Locating a wanted maximum zone-centre phonon frequency without LO shift among crystals that contain gold

The task is to find, among 14 crystals that contain gold, the one with a maximum zone-centre phonon frequency without LO shift of 149.52 cm⁻¹ within 5.00 cm⁻¹. Calculations with PET-OMAD-S in UPET treat the candidates one by one.

The following table gives the mean nearest-neighbour distance of each candidate from earlier calculations.

\begin{tabular}{lr}
\hline
candidate & mean nearest-neighbour distance (Å) \\
\hline
Cu4Au3 (Imm2) & 2.5835 \\
AlGaAu2Se4 (I-4) & 2.4612 \\
AuRhPb4 (I422) & 2.9466 \\
ScAuGe (half-Heusler) & 2.6835 \\
In2AuSn2 (I4mm) & 3.0994 \\
AuPdSnSb (P3m1) & 2.7460 \\
CuAuSnBi (P3m1) & 2.6894 \\
ScInAu2 (Heusler) & 2.8934 \\
InAu4Sn (R3) & 2.8002 \\
CsAu (CsCl type) & 3.6017 \\
Ag7Au2Sn3 (Amm2) & 2.8724 \\
Cu2AgAuSn2 (I4mm) & 2.6769 \\
In7Au4Sb (P-43m) & 2.8325 \\
CuAuSn2 (R3) & 2.6362 \\
\hline
\end{tabular}

Earlier results for crystals that contain gold show that those with a larger mean nearest-neighbour distance mostly have a lower maximum zone-centre phonon frequency without LO shift. This guides the choice of candidates. Starting with InAu4Sn, the search obtains 179.57 cm⁻¹. Since the value lies above the target, the search picks AuRhPb4, whose mean nearest-neighbour distance of 2.9466 Å is larger. It gives 146.68 cm⁻¹. The search ends here, after two runs, with this crystal as the answer.